The question is at which biaxial strain in the (001) plane the volume per atom of Ba2HfTiO6 (P4/mmm) reaches 14.076 Å³, within 0.040 Å³. We answer it with PET-OMat-S+D3(BJ) calculations in UPET. Any run has to use one of -1.5, 0, +1.5 and +3 %. Settings in between are not available.

The first calculation is at 0 %, and it gives 13.765 Å³.

So far the result is too low. The physics helps here: stretching a crystal usually gives it more volume. Following that, we run +1.5 % and obtain 14.063 Å³.

That is within the tolerance, so the search stops here.